The aim is to establish, by Stillinger-Weber calculations in LAMMPS 22 Jul 2025, the biaxial strain in the (110) plane at which the density of CdS (zinc blende) equals 4.925 g/cm³ to within 0.007 g/cm³. For this study, calculations are possible at -1.5, -1, -0.5 and 0 % and at no other setting.

The initial run was made at 0 % and gave 4.830 g/cm³. The value so far is too low. Since stretching a crystal usually lowers its density, the next setting is −1 %, on the side this indicates. It gives 4.902 g/cm³. Drawing a straight line through the two most recent results puts the target near −1.32 %. At −1.5 %, the closest available setting, the result is 4.938 g/cm³. The bracketing settings −1.5 % and −1 % are neighbours, and neither brings the result within tolerance of the target, which is 4.925 g/cm³. Of the two, −1.5 % is closer, at 4.938 g/cm³. A linear fit between them meets the target at approximately −1.32 %.